Searching films with (001) faces for a given net spin moment per atom

The aim is to find, among 9 films with (001) faces, one with a net spin moment per atom of 0.55 μB (tolerance 0.07 μB). Each candidate is calculated in turn with PBEsol in the unnamed plane-wave code.

Each candidate already has a calculated mean nearest-neighbour distance from earlier work. These are the values:

```
candidate       crystal structure                     film  mean nearest-neighbour distance (Å)
FeCo(001)                       –   8 Å, Fe at the surface                                 2.38
Co6Ru(001)                   C2/m                   16.4 Å                                 2.42
Ti3O5(001)                      –  10 Å, Ti at the surface                                 1.88
Mn4Fe9Co2(001)                  –  13 Å, Co at the surface                                 2.37
Mn3Te2Se4(001)                  –   9 Å, Te at the surface                                 2.46
SrCoGe2O6(001)               C2/c                    5.3 Å                                 1.83
FeMoSi2(001)                 P2_1                    9.4 Å                                 2.35
FeCo3(001)                      –  14 Å, Fe at the surface                                 2.44
CrB(001)                     Cmcm                   11.6 Å                                 1.94
```

In films with (001) faces, the mean nearest-neighbour distance and net spin moment per atom have mostly moved together in earlier results: a larger mean nearest-neighbour distance, a larger net spin moment per atom. That is used to pick the next candidate.

First candidate: Mn4Fe9Co2(001), with a net spin moment per atom of 1.83 μB. Too high, so next a crystal with a smaller mean nearest-neighbour distance: CrB(001) (1.94 Å), which gives 0.15 μB. That is below target. Next is FeMoSi2(001), with a larger mean nearest-neighbour distance of 2.35 Å. Result: 0.34 μB. Result after three runs: no hit. Based on the values so far and the search rule, the crystal being sought should have a mean nearest-neighbour distance between 2.35 Å and 2.37 Å, but none of the untried candidates falls in that range. Closest was FeMoSi2(001) at 0.34 μB.